Calculations with MACE-MPA-0 in MACE 0.3.16 were used to establish the biaxial strain in the (001) plane at which KNbO3 (cubic perovskite) attained a mean nearest-neighbour distance of 2.163 Å, with a tolerance of 0.002 Å. The grid of settings comprised -2, -1, 0, +1 and +2 % only.

Starting at 0 %, we obtained 2.197 Å. Because stretching a crystal usually moves its atoms apart, and the result up to that point was too high, -1 % was chosen next. It gave 2.180 Å. A linear estimate from the last two runs placed the target near -2.0 %, so the next run was made at -2 %, the closest available setting. It gave 2.164 Å. This was within the tolerance, and the search ended.

The table below lists the complete set of runs, ordered as they were carried out.

```
strain (%)  mean nearest-neighbour distance (Å)
0                                         2.197
-1                                        2.180
-2                                        2.164
```